# Adjusting biaxial strain in its plane to reach a target band gap for CdI2 (single layer)

Goal: a band gap of 2.599 eV for CdI2 (single layer), within 0.004 eV, by adjusting the biaxial strain in its plane. All runs use PBE in FLEUR MaX-R8.1. The crystal structures used here had been relaxed beforehand with PBEsol. In this workflow I am limited to the settings 0, +0.75, +1.5 and +2.25 %.

The run at 0 % comes first and gives 2.515 eV. Because the first run, at the end of the range, gave a value that was too low, I could only move in one direction. I chose +1.5 % and obtained 2.576 eV.

Drawing a straight line through the last two points, I expect the target at about +2.07 %. The run at +2.25 %, the nearest setting, gives 2.601 eV. The value is within the tolerance, which completes the search in three runs.

All runs described so far are summarized below, listed in the order they were made.

| strain (%) | band gap (eV) |
|---|---|
| 0 | 2.515 |
| 1.5 | 2.576 |
| 2.25 | 2.601 |